In this example we want to find the biaxial strain in the (110) plane at which the volume per atom of Sn (diamond) comes to 35.1 Å³, within 0.1 Å³. We answer this with calculations using r2SCAN in the unnamed plane-wave code. Only -1, -0.5, 0, +0.5 and +1 % are available as settings for the runs, and any answer must be chosen from among them.

We begin with a first run at 0 %, which gives 35.4 Å³.

Because the current value is too high, we need to push it the other way. Here a basic physical fact helps: stretching a crystal usually gives it more volume. Following it, we choose -1 % and obtain 34.9 Å³.

A straight line through the last two runs reaches the target at about -0.60 %. The nearest setting available is -0.5 %, and it gives 35.1 Å³.

That result is close enough to the target, 35.1 Å³, and the search ends after three runs.